## Screening crystals of four elements for a target effective hole mass

Among 10 crystals of four elements, a crystal is sought whose effective hole mass lies within 0.06 mₑ of 0.50 mₑ. The effective hole mass is obtained candidate by candidate from PBEsol calculations in VASP. Earlier calculations provide the band gap for every candidate, as set out in the following table.

| candidate | structure | band gap (eV) |
|---|---|---|
| SrSc2ZrO6 | I-42m | 2.83 |
| ScAl2BiO6 | P4_2/mcm | 2.46 |
| BaZr2SnO6 | Amm2 | 3.05 |
| Al3InSb3As | R3m | 0.50 |
| LaY2TaO7 | Cmcm | 3.57 |
| YScAl2O6 | P-3m1 | 3.86 |
| Ti2SnPbO6 | Amm2 | 1.49 |
| K2SrNb2O7 | I4/mmm | 1.47 |
| K5BaSrSb3 | I-4m2 | 0.52 |
| NaTa2AgO6 | R3 | 1.90 |

For crystals of four elements, a larger band gap has mostly been accompanied by a larger effective hole mass in earlier results. This relation is used to direct the search. The first candidate is YScAl2O6, whose effective hole mass comes out as 1.14 mₑ. As the value is too high, the search moved to a smaller band gap, taking BaZr2SnO6 (3.05 eV). The outcome was 2.86 mₑ. For BaZr2SnO6, the rule of thumb did not hold: the result moved away from the target. Evidently more than the band gap is involved, and the search proceeds. Because the result is too high, a candidate with a smaller band gap followed, namely K5BaSrSb3 with 0.52 eV. The calculated value is 0.51 mₑ. As this agrees with the target of 0.50 mₑ, the crystal in question is the one sought, found after three runs.